Which of 14 crystals that contain oxygen has a volume per atom of 8.13 Å³, within 0.20 Å³? We calculated the volume per atom for one candidate at a time with vdW-DF-C09 in SIESTA 5.4.2. The candidates with their known mean atomic mass:

```
candidate  structure  mean atomic mass (u)
Sr2CuO3         Immm                 47.80
TaNb2PO10         Pm                 39.84
KTaO3            R3m                 53.61
ScTaO4            Pc                 48.32
TiNbO4          Cmmm                 34.13
Ta3VO10           Pm                 53.84
MgPbO2          P4mm                 65.88
AlBO3           R-3c                 17.16
MgCr2O4         Cmcm                 27.47
WMoO6             Pm                 46.97
ZnO         P4_2/mnm                 40.69
Tl2MoO6        P-31m                 66.74
ScTaPb2O6      Fm-3m                 73.63
SrRuO3          Imma                 47.34
```

Earlier results for crystals that contain oxygen suggest that the volume per atom is mostly larger where the mean atomic mass is higher, and the search uses this as a guide.

First up is ScTaPb2O6: its volume per atom comes out at 13.37 Å³. Above the target, hence a lower mean atomic mass: TiNbO4, with 34.13 u, gives 11.06 Å³. The result is above the target, so we moved to AlBO3, whose mean atomic mass is lower at 17.16 u. It gives 7.99 Å³. This crystal matches the target of 8.13 Å³, and the search stops.